For YScSb4 (Amm2), which pressure gives a density of 6.67 g/cm³, to within 0.01 g/cm³? Calculations with PBE, run in CP2K 2026.2, will tell us. Calculations can only be run at the following settings: 0, 0.5, 1 and 1.5 GPa.

The first calculation is made at 0 GPa and gives 6.49 g/cm³.
The current value is too low, and pressure raises the density. This points towards 1 GPa, where the result is 6.61 g/cm³.
A straight line through the last two runs reaches the target at about 1.50 GPa. The nearest available setting is 1.5 GPa, which gives 6.66 g/cm³.
This result is close enough to the target, so no further runs are needed.

All of the runs mentioned in this section are set out in the table below, in order of when they were carried out.

```
pressure (GPa),density (g/cm³)
0,6.49
1,6.61
1.5,6.66
```